Problem: which of 10 crystals that contain selenium has a minimum direct gap of 2.100 eV, within 0.050 eV? The minimum direct gap is calculated with LDA in Quantum ESPRESSO 7.5, one candidate at a time. Before these calculations, the structures were relaxed with r2SCAN. The mean atomic mass is already known for each candidate and is listed below.

| candidate | structure | mean atomic mass (u) |
|---|---|---|
| FeSe2 | Pnnm | 71 |
| Mg4Te3Se | I-42m | 70 |
| Zn6Te5Se | P31m | 92 |
| Ag3AsSe3 | R3c | 91 |
| Mg2CdSeS2 | Cmc2_1 | 51 |
| Rb2SeCl6 | Fm-3m | 51 |
| CdPbSeS | P3m1 | 108 |
| CuBSe2 | I-42d | 58 |
| Zn2SeS | I-42d | 60 |
| MgCdSe2 | P3m1 | 74 |

Among crystals that contain selenium, a higher mean atomic mass has mostly gone with a smaller minimum direct gap in earlier results. The search uses this as a guide.

First candidate: CdPbSeS, with 0.708 eV.

Since the value is below the target, we move to a lower mean atomic mass and take FeSe2, whose mean atomic mass is 71 u. The result is 0.753 eV.

Too low. Next is a crystal with a lower mean atomic mass, namely Mg2CdSeS2 (51 u), which gives 2.096 eV.

This crystal meets the target 2.100 eV within the tolerance, so it is the one sought. The search ends after three runs.